## Picking out one of the crystals that contain cadmium by its formation energy

Among 14 crystals that contain cadmium, I looked for one with a formation energy of -1.068 eV/atom (within 0.080 eV/atom), calculating the candidates one after another with vdW-DF-cx in SIESTA.

For each candidate, the volume per atom is known from previous calculations and is shown below.

| candidate | structure | volume per atom (Å³) |
|---|---|---|
| TiCdCl2O2 | Pmm2 | 18.250 |
| Mg2Cd3Te4Se | R3m | 32.740 |
| ZnCdSeS | P3m1 | 23.565 |
| RbCdSb | P4/nmm | 33.693 |
| Mg2ZnCdS4 | Cm | 22.999 |
| ZnCd3O4 | Pmm2 | 14.560 |
| MgCdGe2P4 | I-4 | 22.864 |
| SrCd2SbP | P3m1 | 26.823 |
| MgCdSeS | P3m1 | 25.789 |
| BaSr2CdFe2O6 | Cm | 14.540 |
| AlCdSbSe | R3m | 29.203 |
| LiMgCd | half-Heusler | 21.733 |
| CaCdO2 | P4/mmm | 14.295 |
| Mg2Cd3O5 | I-4m2 | 14.610 |

Among crystals that contain cadmium, earlier results indicate that a larger volume per atom usually goes with a higher formation energy. That trend is used to guide the search.

Mg2Cd3Te4Se was calculated first and gives a formation energy of -0.546 eV/atom. The result is too high, so a crystal whose volume per atom is smaller comes next. That is AlCdSbSe (29.203 Å³), which gives -0.382 eV/atom. The result for AlCdSbSe moved away from the target, against the rule of thumb, so the volume per atom is evidently not all that matters. The search continues regardless. As the result lies above the target, the search continues with Mg2ZnCdS4, where the volume per atom is smaller at 22.999 Å³, and obtains -1.148 eV/atom. Since this meets the target value -1.068 eV/atom, the search is finished.